The question here is simple: which strain along [0001] under uniaxial stress gives GaAlN2 (P3m1) a volume per atom of 11.148 Å³, to within 0.008 Å³? We answer it step by step with PBE calculations in VASP. You cannot pick any setting you like, though. A run can be carried out at -2.25, -1.5, -0.75 and 0 % only.

A first run at −2.25 % returns 11.047 Å³. With the value currently too low, we can use the fact that stretching a crystal usually gives it more volume. This points us to −0.75 %, which gives 11.147 Å³. This is near enough to 11.148 Å³, so we stop after two runs.